## A search of crystals that contain molybdenum for a given transverse speed of sound

Task: find which of 11 crystals that contain molybdenum has a transverse speed of sound of 1.787 km/s, within 0.090 km/s. Transverse speed of sound is calculated one candidate at a time with PET-OMat-S in UPET.

The volume per atom of each candidate is known from earlier calculations and is listed below.

| candidate | structure | volume per atom (Å³) |
|---|---|---|
| TaMo2CN2 | P3m1 | 10.6 |
| VMo3N2 | C2/m | 11.9 |
| MoSi3C4 | P-43m | 11.2 |
| Na2Cu2MoO6 | C2/m | 12.7 |
| Ba3MoO6 | C2/m | 17.5 |
| Al3Mo5 | I4/mcm | 15.4 |
| Li12MoTeN8 | P-4m2 | 10.1 |
| Ti3Al2Mo3C4 | P3m1 | 12.5 |
| Co3Mo | Cu3Au type | 11.5 |
| Co3Mo3Si2GeSn | Pm | 14.8 |
| Nb3MoN4 | P-6m2 | 10.9 |

In earlier results for crystals that contain molybdenum, the volume per atom and the transverse speed of sound mostly move in opposite directions. A candidate with a larger volume per atom is therefore expected to have a lower transverse speed of sound.

Starting with Nb3MoN4, the calculated transverse speed of sound is 4.457 km/s.

The value is too high. Ba3MoO6, whose volume per atom is larger at 17.5 Å³, gives 1.836 km/s.

The result lies within the tolerance, so the search stops at this crystal.